Minimum direct gap of Si3N4 (P6_3/m) as a function of biaxial strain in the (11-20) plane

This section searches for the biaxial strain in the (11-20) plane that gives Si3N4 (P6_3/m) a minimum direct gap of 4.100 eV, with a tolerance of 0.020 eV. All runs use PBEsol, as implemented in VASP 6.6.1. The available settings are limited to 0, +1, +2 and +3 %.

The search begins at +3 %, with a result of 3.915 eV. The value from the first run, at the end of the range, is too low. The search therefore continues on the one remaining side with +1 %, which yields 4.242 eV. A straight line through the last two runs reaches the target at about +1.9 %. The nearest available setting is +2 %, which gives 4.095 eV. This run is within the tolerance, and the search concludes after three runs.